AlBN2 (Cm): which pressure gives a density of 3.09 g/cm³, to within 0.02 g/cm³? Calculations with rev-vdW-DF2 in VASP 6.6.1 should answer this. We are restricted to 0, 4, 8 and 12 GPa. Any other setting cannot be run.

Starting at 0 GPa gives 2.69 g/cm³. The result is too low, and pressure raises the density. Moved to 4 GPa accordingly, which gives 2.82 g/cm³. From a linear estimate the target lies at about 12.3 GPa. The run at 12 GPa, as near as is available, gives 3.10 g/cm³. That meets the target of 3.09 g/cm³ within tolerance. No further runs needed.